Screening crystals that contain oxygen for a chosen value of the mean nearest-neighbour distance

To find which of 13 crystals that contain oxygen reaches a mean nearest-neighbour distance of 2.425 Å within 0.020 Å, the candidates are calculated one by one with MACE-MPA-0+D3(BJ) in MACE 0.3.16.

For all candidates, the known mean atomic mass is given in the following table.

| candidate | mean atomic mass (u) |
|---|---|
| HfGeO4 (P-4m2) | 53 |
| HfAl2PbO6 (Imm2) | 54 |
| Zr2HfTiS6O2 (C2) | 53 |
| AuSO3 (P2_1/m) | 55 |
| KHfTiBiO6 (F-43m) | 57 |
| BaNaZrBiO6 (P4/nmm) | 56 |
| LaAlCu2O4 (C2/m) | 45 |
| LaBiSe2O (P4/nmm) | 104 |
| SrMnSeO6 (P312) | 35 |
| MgSn5O6 (P4mm) | 59 |
| NaLaZrHfO6 (I-4) | 53 |
| LuScBr2O2 (P4mm) | 69 |
| CrBiO3 (R32) | 62 |

Earlier results for crystals that contain oxygen show that those with a higher mean atomic mass mostly have a larger mean nearest-neighbour distance. This guides the choice among the candidates.

First, HfGeO4 is calculated, giving a mean nearest-neighbour distance of 1.939 Å. Since the value is too low, a crystal with a higher mean atomic mass is chosen next. This is LuScBr2O2, with 69 u, and it gives 2.420 Å. With this result inside the tolerance, the search among crystals ends after two runs.